The aim is to find the biaxial strain in the (110) plane at which HgTe (zinc blende) has a volume per atom of 33.750 Å³, within 0.050 Å³. Each run is a B1WC calculation in VASP. Only -3, -2, -1 and 0 % are possible as settings for the runs.

A first run at -2 % gives 33.391 Å³.

So far the result is too low. It is known that stretching a crystal usually gives it more volume. This points to -1 % as the next setting, which gives 33.754 Å³.

This result is close enough to the target, so no further run is needed.

Between the runs, the value would be exactly 33.750 Å³ at about -1.01 %, by interpolation.